# Search among crystals that contain tin for a given estimated Vickers hardness

Target estimated Vickers hardness: 5.3 GPa, within 0.3 GPa. Candidates: 10 crystals that contain tin. Calculated one by one, PBEsol, VASP 6.6.1. The table lists the mean nearest-neighbour distance for each candidate. These values come from earlier calculations.

```
candidate  structure  mean nearest-neighbour distance (Å)
Si10GeSn          Pm                               2.3714
Si9Sn           Imm2                               2.3699
Si7Sn           P3m1                               2.3827
Si7Sn           Pmm2                               2.3784
Si7Sn           Amm2                               2.3785
Si4SnC5          I-4                               1.9134
SiGe3Sn2        P3m1                               2.5236
Si11Sn          P3m1                               2.3753
Si9Sn            I-4                               2.3747
SnC           P6_3mc                               2.1783
```

Among crystals that contain tin, earlier results link a larger mean nearest-neighbour distance to a lower estimated Vickers hardness in most cases. The choice follows this. Started with Si4SnC5. Got 24.1 GPa. The value is too high. With a larger mean nearest-neighbour distance of 2.5236 Å, SiGe3Sn2 is next and gives 5.5 GPa. This crystal is the one we wanted. Search done after two runs.